### Screening films with (10-10) faces for a wanted value of surface energy

I want to find, among 15 films with (10-10) faces, one with a surface energy of 2.191 J/m² within 0.100 J/m². Each candidate is calculated separately with PBEsol in VASP 6.6.1.

From earlier calculations, the candidates have the following mean nearest-neighbour distances.

```
candidate             crystal structure    film  mean nearest-neighbour distance (Å)
Cu5Pt(10-10)                      P-3m1   9.1 Å                               2.4772
RhPb(10-10)                      P6/mmm  16.4 Å                               2.7355
Ag(10-10)                           hcp   4.9 Å                               2.8185
Cr3NiSb4(10-10)                   P-3m1   6.8 Å                               2.6040
ZrTi2(10-10)                     P6/mmm  12.1 Å                               2.7259
TaNb2C3(10-10)                    P-3m1   5.4 Å                               2.0460
NiBi(10-10)                   NiAs type   7.1 Å                               2.5725
TiSi(10-10)                   NiAs type   5.9 Å                               2.4863
NiPt(10-10)                        R-3m   3.9 Å                               2.4727
CoAg(10-10)                   NiAs type   4.6 Å                               2.4271
Ta5NbN6(10-10)                    P-62m  13.5 Å                               2.0433
Cd3Hg3TeSe2S3(10-10)               P31m  19.3 Å                               2.5547
WMo2(10-10)                   CdI2 type  11.5 Å                               2.6111
InSb(10-10)                    wurtzite  15.9 Å                               2.8031
V2WC3(10-10)                      P-62c  12.8 Å                               2.0612
```

Earlier results for films with (10-10) faces show that those with a larger mean nearest-neighbour distance mostly have a lower surface energy. I use this to choose the next candidate.

The first candidate is Ta5NbN6(10-10). Its surface energy is 3.525 J/m². Too high. I move to a larger mean nearest-neighbour distance and choose NiPt(10-10) (2.4727 Å), which gives 2.271 J/m². With this I have found the crystal for the target of 2.191 J/m² after two runs.